A target minimum direct gap among crystals that contain germanium

Which of 12 crystals that contain germanium has a minimum direct gap of 2.1 eV, within 0.2 eV, is determined by calculating the minimum direct gap for one candidate at a time with rVV10 in VASP. Values of formation energy from earlier calculations are available for all candidates. They are given below.

| candidate | structure | formation energy (eV/atom) |
|---|---|---|
| GeSnSb4Te8 | C2/m | −0.1441 |
| Ge4TeSe2S | Pm | −0.2342 |
| Ge4SnTe4S | R3m | −0.2069 |
| Hf2SiGeO8 | I-4m2 | −3.0619 |
| ZnGeO2 | P4/nmm | −1.2006 |
| InGeSb3S7 | P3m1 | −0.4233 |
| Si2GeO6 | C2 | −2.4693 |
| GeSnC2 | P-6m2 | 1.1616 |
| Ge4TeSeSO | Pm | −0.4208 |
| Ge2SeS | Pmn2_1 | −0.3388 |
| GeSb2S4 | R3m | −0.3436 |
| HfGeN2 | R-3m | −0.7163 |

For crystals that contain germanium, earlier results indicate that the minimum direct gap is mostly smaller where the formation energy is higher. Candidates are chosen accordingly.

Calculation of the first candidate, Ge2SeS, yields 1.1 eV.

With the result too low, ZnGeO2 is calculated next, as its formation energy of −1.2006 eV/atom is lower. The value obtained is 2.1 eV.

The crystal sought is thereby found, and no further candidates are examined.